At which biaxial strain in the (001) plane does the density of AlIr (CsCl type) reach 13.399 g/cm³, within 0.006 g/cm³? We answer this with optB86b-vdW calculations in VASP. We can run calculations at -1.5, -1, -0.5 and 0 %, and at no other settings.

The search begins at -0.5 %, with a result of 13.457 g/cm³.

It is well established that stretching a crystal usually lowers its density. With the current value too high, the sensible next choice is 0 %, and it yields 13.402 g/cm³. The result falls within the tolerance, which completes the search in two runs.